Screening crystals of space group Pmmm for a target transverse speed of sound

Target: a transverse speed of sound of 2.508 km/s, within 0.100 km/s, among 15 crystals of space group Pmmm. Candidates are calculated sequentially with PET-OMAD-S in UPET 0.3.1.

Each candidate's volume per atom has already been calculated. The values are summarised in the table below.

```
candidate    volume per atom (Å³)
HfNbB4                        9.4
TiTaCu2                      14.1
YZrB4                        10.9
In3Ag12Au                    17.4
TiNbAl12W2                   15.2
Ti3VSi2Ge2                   14.5
ZrTaSi2                      16.4
Ta2SiGe                      15.9
MgTiB4                        8.9
ZrVSi2                       15.0
HfPdWSi                      15.6
ZrNbSi2                      16.5
GaCdPd10As2                  15.5
Sc4AlInN6                    11.0
Hf2SiGeO8                    10.7
```

The search draws on a trend seen in earlier results for crystals of space group Pmmm, where a larger volume per atom mostly comes with a lower transverse speed of sound.

We begin with Sc4AlInN6, which gives 5.087 km/s. As the value exceeds the target, a crystal with a larger volume per atom is chosen next. This is HfPdWSi, at 15.6 Å³, and the result is 2.471 km/s. As this falls within the tolerance, the search ends with this crystal after two runs.